We look for the biaxial strain in the (0001) plane at which SiSnC2 (P3m1) has a mean nearest-neighbour distance of 2.016 Å, within 0.001 Å, and run MACE-MPA-0 calculations in MACE 0.3.16 to find it. The workflow accepts only -2.4, -1.2, 0, +1.2 and +2.4 % as settings, so the answer has to come from this list.

At 0 %, the first calculation yields 2.003 Å. The current value is too low. Physics tells us that stretching a crystal usually moves its atoms apart. On that basis we pick +2.4 % next and get 2.016 Å. The result falls within the tolerance, and we stop after two runs.